**Selecting from crystals that contain tantalum by basal-plane phonon-limited resistivity at 300 K**

The question is which of 9 crystals that contain tantalum has a basal-plane phonon-limited resistivity at 300 K of 6.2 μΩ cm to within 0.6 μΩ cm. The basal-plane phonon-limited resistivity at 300 K is obtained candidate by candidate from PBEsol calculations in the unnamed code. The following table gives the Drude plasma energy of every candidate, as found in earlier calculations.

```
candidate  structure  Drude plasma energy (eV)
HfTa2C3       I4/mmm                     6.783
TaMo          P4/mmm                     6.876
TaWMoP3         P3m1                     4.573
Ta2AlCu       P4/mmm                     4.888
TaCuW2          P4mm                     3.878
TaW3          P4/mmm                     7.286
Ta3VN2          P3m1                     5.304
TaVW2         P4/mmm                     7.818
Zr2Ta2CN        P3m1                     2.846
```

Since earlier results for crystals that contain tantalum show that a higher Drude plasma energy mostly comes with a lower basal-plane phonon-limited resistivity at 300 K, we choose the next candidate with this in mind.

The search starts with TaWMoP3, for which the result is 21.0 μΩ cm. That is too high, so the next candidate should have a higher Drude plasma energy: Ta3VN2, with 5.304 eV, which gives 18.2 μΩ cm. The result is too high, so we pick HfTa2C3, which has a higher Drude plasma energy of 6.783 eV. Its calculation gives 20.1 μΩ cm. Contrary to the rule of thumb, HfTa2C3 takes us further from the target. The Drude plasma energy evidently does not decide everything, and we go on from here. Since the result is above the target, we turn to a crystal with a higher Drude plasma energy, namely TaVW2 (7.818 eV). It gives 6.4 μΩ cm. This is the crystal we were looking for, so the search ends here after four runs.